For Al2Ga3InN6 (Cm), the biaxial strain in the (001) plane is sought that brings the volume per atom to 12.108 Å³, within 0.010 Å³, using PBE calculations in VASP. Only the settings -0.5, 0, +0.5 and +1 % can be computed.

At 0 %, the first run yields 12.037 Å³. The value so far is too low. Since stretching a crystal usually gives it more volume, the next run uses +1 %, which gives 12.189 Å³. A straight line through the two latest results meets the target near +0.47 %, so the next run uses +0.5 % and gives 12.113 Å³. This matches the target within the tolerance. The search ends here, after three runs.

The table gives every run from this text, in order of execution.

| strain (%) | volume per atom (Å³) |
|---|---|
| 0 | 12.037 |
| 1 | 12.189 |
| 0.5 | 12.113 |